### Locating a target minimum direct gap for ScNbGe2O8 (I-4) by scanning the strain along [001] under uniaxial stress

For ScNbGe2O8 (I-4), the strain along [001] under uniaxial stress giving a minimum direct gap of 3.02 eV within 0.01 eV is sought through PBE calculations in SIESTA 5.4.2. Prior to these calculations, the geometries were relaxed using PBEsol. Within this study, simulations are restricted to -1, 0, +1 and +2 %.

We start at 0 % and obtain 2.94 eV.

This is too low, and one run does not indicate the direction, so a second run at +2 % follows. It gives 3.02 eV. Since this matches the target of 3.02 eV within the tolerance, no further runs are needed.